### Which pressure gives TaGaAs2Br2 (Pm) the wanted minimum direct gap

To find the pressure that gives TaGaAs2Br2 (Pm) a minimum direct gap of 0.65 eV within 0.01 eV, I ran rev-vdW-DF2 calculations in VASP 6.6.1. The crystal structures had been relaxed with PBE+D3(BJ) before these calculations. Settings other than 0, 0.5, 1 and 1.5 GPa cannot be run.

The first run, at 0 GPa, gives 0.74 eV. With the first run at the limit of the range giving a value that was too high, every remaining setting lies on one side of it. Next in line was 1 GPa, which gave 0.68 eV.

The last two runs give a linear estimate of about 1.50 GPa. The next run is at 1.5 GPa, the nearest setting, and gives 0.65 eV. This lies within the tolerance of the target, which ends the search.